Which of 15 crystals that contain aluminium has a Young's modulus of 57 GPa, within 8 GPa? We calculate the Young's modulus for one candidate at a time, using SevenNet-0 in SevenNet 0.13.0.

Below is the formation energy of each candidate. These numbers are from earlier calculations.

```
candidate,structure,formation energy (eV/atom)
Al2CuPtRu2,P4/mmm,-0.46
LaYAl2O6,P4/mmm,-3.28
Al3InO6,R3,-2.62
Al2CoPtRu2,P4mm,-0.49
AlCu2Mo,F-43m,0.03
Mg2Al3InO8,Cm,-2.64
Sc4Al2CuIr,R-3m,-0.56
ZnAl3FeNi3,P4mm,-0.50
Al4Ni2RhRu,R-3m,-0.81
Ba2TaAlO6,P4/mmm,-2.99
AlN,wurtzite,-1.45
YAlIn2N4,Cmmm,-0.54
AlRu2Si,P4/mmm,-0.73
Al2Ga5SbAs6,R3m,-0.34
AlGa2F9,P-3m1,-2.87
```

For crystals that contain aluminium, earlier results show that the formation energy and the Young's modulus mostly move in opposite ways. So a higher formation energy points to a lower Young's modulus. I chose candidates with this in mind. Our first candidate is Al2CuPtRu2, with a calculated Young's modulus of 118 GPa. That value is too high. We move to a higher formation energy and take AlCu2Mo, whose formation energy is 0.03 eV/atom. The result is 54 GPa. That matches the target of 57 GPa within the tolerance. The search ends with this crystal.